One at a time, candidates from 13 crystals of four elements are calculated with PBEsol in VASP until one shows a formation energy of -2.082 eV/atom, within 0.100 eV/atom. For each candidate the mean nearest-neighbour distance is already known from earlier work of this kind and appears in the table that follows.

| candidate | mean nearest-neighbour distance (Å) |
|---|---|
| Rb4PdPtC4 (P-3m1) | 2.15 |
| TiNb2CN2 (I4/mmm) | 2.12 |
| NiRuSiGe (Pmn2_1) | 2.36 |
| TaNbGeO6 (P4_2nm) | 2.01 |
| GdFeCoGe2 (I-4m2) | 2.46 |
| KCrCuN2 (P-4m2) | 2.13 |
| ScAlIn2N4 (I-4) | 1.99 |
| TiTaVN3 (Imm2) | 2.09 |
| CrFeAuPt (Pmm2) | 2.60 |
| Mg2ZrTiO6 (Pmm2) | 1.92 |
| Na2Zn2SiSe (P4mm) | 2.67 |
| K2LiInCl6 (P4/mmm) | 2.63 |
| TaNbFe2O8 (Imm2) | 1.94 |

For crystals of four elements, previous results indicate that the formation energy is mostly higher where the mean nearest-neighbour distance is larger. The search uses this to select candidates.

First, TiTaVN3 is calculated. Its formation energy comes out as -1.432 eV/atom.

This is too high, so a crystal with a smaller mean nearest-neighbour distance comes next: TaNbFe2O8, with a mean nearest-neighbour distance of 1.94 Å. It gives -2.118 eV/atom.

This crystal is therefore the one sought, and the search ends.